**A screen of crystals that contain indium for a chosen band gap**

Among 11 crystals that contain indium, we look for a band gap of 2.98 eV, allowing a tolerance of 0.06 eV. The band gap is computed with LDA in CP2K 2026.2, one candidate at a time. The geometries were taken from a preceding relaxation with PBE. As a guide, the known values of the mean atomic mass are listed below for each candidate.

```
candidate     structure  mean atomic mass (u)
Al2GaIn2As5         R3m                 72.79
Mg5AlIn            C2/m                 37.62
ScAl3In4N8           Cm                 43.58
Y2Sc2AlIn3N8         P2                 46.95
Sc6InN7            R-3m                 34.47
In5As3P2           Imm2                 86.08
In2CO              P3m1                 64.41
YInN2            I4/mmm                 57.94
Al5InN6            P31m                 27.81
Al3InP4            P3m1                 39.96
InN            wurtzite                 64.41
```

Earlier results for crystals that contain indium show a tendency for the band gap to be smaller when the mean atomic mass is higher. This is used to guide the selection.

1. A first calculation for Mg5AlIn yields 0.00 eV.
2. This is too low, so a crystal with a lower mean atomic mass comes next: Al5InN6, whose mean atomic mass is 27.81 u. It gives 2.98 eV.

This crystal is therefore the one that was sought, and the search ends after two runs.